Choosing the biaxial strain in the (100) plane that gives WMo7N8 (P2/m) a target density

The task: find the biaxial strain in the (100) plane at which WMo7N8 (P2/m) has a density of 9.99 g/cm³, give or take 0.01 g/cm³. Each trial is a PBE calculation run in VASP 6.6.1. Only the settings -0.5, 0, +0.5 and +1 % are open to us, so we work with these.

As a starting point we take 0 %, which gives 9.94 g/cm³. The value so far is too low. Since stretching a crystal usually lowers its density, the next setting should be -0.5 %. It gives 10.01 g/cm³. Neither -0.5 % nor 0 % gives a result within the tolerance, although the target of 9.99 g/cm³ lies between them and they are neighbouring settings. The nearer one is -0.5 %, at 10.01 g/cm³. If we join the two results with a straight line, the target is reached at about -0.36 %.